## Finding the crystal among crystals that contain zinc with the wanted volume per atom

We have 10 crystals that contain zinc and want one whose volume per atom is 25.36 Å³, give or take 0.60 Å³. The volume per atom is calculated with PET-MAD-S 1.6+D3(BJ) in UPET, one candidate at a time. Below is the mean atomic mass for every candidate, known before the search starts.

```
candidate    structure  mean atomic mass (u)
ZnCu2SnSe3S         P1                 72.52
VZn2N3          Cmc2_1                 37.29
CaZnIN             R3m                 61.59
Zn6Te4SeS         C222                 84.48
Zn2PN3          Cmc2_1                 33.96
Zn2SiGeN4           Pc                 35.94
ZnSnSe2            R3m                 85.51
ZnBeTeSe          Pmm2                 70.24
MgZnSiGeN4          P1                 30.80
ZnSnN2             R3m                 53.03
```

For crystals that contain zinc, past results suggest that a larger volume per atom usually comes with a higher mean atomic mass. We pick candidates with that in mind. The first candidate is VZn2N3, and it gives 11.30 Å³. Since we fell short, the next candidate is Zn6Te4SeS, whose mean atomic mass is higher at 84.48 u. It comes out at 25.44 Å³. So this is the crystal we were looking for, and the search ends after two runs.